Which of 11 films with (101) faces has a work function of 4.7 eV, within 0.1 eV? Candidates are calculated one after another with PBE in the unnamed plane-wave code.

For each candidate, the mean nearest-neighbour distance from previous calculations is shown in the table below.

```
candidate,crystal structure,film,mean nearest-neighbour distance (Å)
NaBi(101),P4/mmm,8.5 Å,3.3619
KFe2As2(101),I4/mmm,7.2 Å,2.5194
FeNi(101),–,"10 Å, Fe at the surface",2.4832
Al2Fe3Ni5(101),–,"10 Å, Al at the surface",2.4929
ZnPd(101),–,"9 Å, Zn at the surface",2.6284
FeO(101),P4_2/mmc,9.9 Å,1.8891
CrSb2(101),I4/mcm,6.5 Å,2.7499
Co2Pt3Rh(101),P4/mmm,7.9 Å,2.5579
In2Ag(101),I4/mcm,6.7 Å,2.8910
Na2Zn(101),I4/mcm,11.2 Å,2.9278
CuO(101),P4_2/mmc,10.2 Å,1.8962
```

In choosing among the candidates, use is made of the observation that, for films with (101) faces, a larger mean nearest-neighbour distance mostly goes with a smaller work function. A work function of 4.9 eV is obtained for Co2Pt3Rh(101), the first candidate. The result is too high. ZnPd(101), whose mean nearest-neighbour distance is larger at 2.6284 Å, follows and gives 4.7 eV. The crystal sought is thus identified after two runs.